For InTe (I4/mcm), the aim is to find the biaxial strain in the (001) plane at which the mean nearest-neighbour distance comes to 2.9994 Å within 0.0002 Å. Calculations with PBEsol, carried out in VASP, settle the matter. The search is confined to the settings 0, +1, +2 and +3 %, since these are the only ones at which a run can be made.

We begin at 0 %, where the calculation gives 3.0000 Å. The search began at an end of the available settings, where the result proved too high. With every remaining option on the opposite side, the natural next step was +2 %, and it produced 2.9954 Å. With the target bracketed by the runs at 0 % and +2 %, the next setting is +1 %, lying between them. It yields 2.9995 Å. This meets the target 2.9994 Å within the tolerance, which concludes the search after three runs. The setting that gives exactly 2.9994 Å lies, by interpolation between the runs, at about +1.02 %.